We seek, among 13 crystals of space group Pmc2_1 that contain oxygen, a crystal whose band gap is 1.275 eV, to within 0.200 eV. Candidates are calculated one after another with PBEsol in GPAW.

For each candidate, the formation energy is already known from previous calculations. The table below shows these values.

| candidate | formation energy (eV/atom) |
|---|---|
| Cd2AgBiO4 | −0.773 |
| AlCoNO | −1.050 |
| MgAlNO | −1.969 |
| Mg3ZnSi2O8 | −2.637 |
| Mg2AgBiO4 | −1.491 |
| Mg3FeSi2O8 | −2.533 |
| TaSbO5 | −2.063 |
| TiVO4 | −2.676 |
| ZrTiO4 | −3.180 |
| BaSc2ZrO6 | −3.370 |
| ZrHfO4 | −3.339 |
| Zn2AgBiO4 | −0.863 |
| ZnAlNO | −1.512 |

Among crystals of space group Pmc2_1 that contain oxygen, a higher formation energy has in earlier results mostly gone together with a smaller band gap. The search draws on this tendency.

A first calculation for Mg2AgBiO4 gives a band gap of 0.000 eV.

This is too low, so a crystal with a lower formation energy comes next. It is TaSbO5, with a formation energy of −2.063 eV/atom, and it gives 1.409 eV.

The result for TaSbO5, 1.409 eV, meets the target. In total, two runs were needed.